## Search among crystals that contain calcium for a set effective electron mass

Using VASP 6.6.1 with PBEsol, we calculate the effective electron mass of 10 crystals that contain calcium one by one until one comes to 0.295 mₑ, within 0.020 mₑ.

Below is the minimum direct gap of each candidate, as obtained in earlier calculations.

\begin{tabular}{lr}
\hline
candidate & minimum direct gap (eV) \\
\hline
CaLa3As3S (P-6m2) & 0.8 \\
Ca2PI (P3m1) & 2.1 \\
SrCaAsI (Pmm2) & 1.0 \\
CaLaAlO4 (I4mm) & 3.4 \\
Ca2TiSnO6 (Pmm2) & 3.3 \\
Sr2CaO3 (P-3m1) & 3.4 \\
Ca3SeS2 (P-6m2) & 2.5 \\
Ca2AsCl (R-3m) & 1.4 \\
CaTiPb2O6 (P4mm) & 1.8 \\
CaCdC2O6 (R-3) & 4.3 \\
\hline
\end{tabular}

In earlier results for crystals that contain calcium, the minimum direct gap and the effective electron mass mostly rose together, with a larger minimum direct gap matching a larger effective electron mass. This informs which candidate comes next. First, Ca2TiSnO6: the result is 1.753 mₑ. This is too high, so the next candidate has a smaller minimum direct gap: SrCaAsI, with 1.0 eV. It gives 0.270 mₑ. The result falls short of the target. We move to a larger minimum direct gap and take Ca2AsCl (1.4 eV), which yields 0.440 mₑ. Status: no match found. The rule guiding the search, together with the results so far, puts the required minimum direct gap between 1.0 eV and 1.4 eV. None of the candidates not yet computed lies there. Closest result: SrCaAsI, with 0.270 mₑ.